For Si5GeN8 (Pm), the biaxial strain in the (001) plane giving a volume per atom of 11.533 Å³ within 0.030 Å³ is sought through MACE-MPA-0 calculations in MACE. The accessible settings are limited to 0, +1.5, +3 and +4.5 %.

A first calculation at 0 % returns 10.905 Å³. Because stretching a crystal usually gives it more volume, a result that is too low points to +1.5 % as the next setting. This run gives 11.112 Å³. Next comes +4.5 %, the setting closest to the linear estimate of about +4.6 %. It gives 11.528 Å³. This value is within the tolerance, and the search stops here after three runs.